This brief records a search for the biaxial strain in its plane that brings the mean nearest-neighbour distance of ZrSnSe2S2 (single layer) to 2.629 Å, to within 0.001 Å, using SevenNet-l3i5 as implemented in SevenNet. Calculations are available only at the following settings: -1.2, 0, +1.2 and +2.4 %.

A first calculation is made at 0 %, with the result 2.637 Å. At this stage the result is too high. It is known that stretching a crystal usually moves its atoms apart. The search therefore moves to -1.2 %, where the value is 2.629 Å. This lies within the tolerance, and the search ends here.